Search over strain along [001] under uniaxial stress for PbTe (rock salt). Goal: transverse strain 0.062 % ± 0.007 %. Each run uses PBEsol in VASP. Runs are available only at -2.4, -1.2, +1.2 and +2.4 %.

The first run, at +2.4 %, gives −0.076 %.

A crystal that is stretched in one direction usually shrinks across it. With the value too low, the next run uses +1.2 % and gives −0.035 %.

The last two runs, joined by a straight line, put the target near −1.6 %. The run at −1.2 %, the closest setting available, gives 0.033 %.

A straight line through the last two runs reaches the target at about −2.2 %. The nearest available setting, −2.4 %, gives 0.062 %.

This is within tolerance. The search ends.